## The volume per atom of Al3Ga3As5N (Pm) as a function of strain along [001] under uniaxial stress: locating a target value

For Al3Ga3As5N (Pm), we look for the strain along [001] under uniaxial stress that gives a volume per atom of 20.083 Å³, accepting a deviation of 0.020 Å³. The runs are done with UPET at the PET-MAD-S 1.6 level. No settings other than -2.4, -1.2, 0, +1.2 and +2.4 % can be used for a run.

We begin with 0 %, which yields 20.338 Å³.

Known from physics: stretching a crystal usually gives it more volume. With the current value too high, the search moves to -1.2 % and obtains 20.214 Å³.

From a linear estimate through the two most recent runs, the target should lie at about -2.5 %. The next run is at -2.4 %, the nearest available setting, and gives 20.092 Å³.

The target is reached within the tolerance after three runs, and the search is complete.